Let us find the pressure at which Al2PN (P3m1) reaches a lattice parameter c of 5.7052 Å, to within 0.0040 Å. We try settings one at a time, calculating each with VASP at the PBEsol level. The available settings are limited to 0, 2.5, 5 and 7.5 GPa.

Our first try is at 0 GPa, and it comes out at 5.7650 Å. So far the result is too high. Here it helps that pressure usually shortens the lattice parameters. Following that, we move to 5 GPa, which gives 5.7039 Å. The result falls within the tolerance, so the search is finished after two runs. For the record, interpolation between the runs puts exactly 5.7052 Å at roughly 4.89 GPa.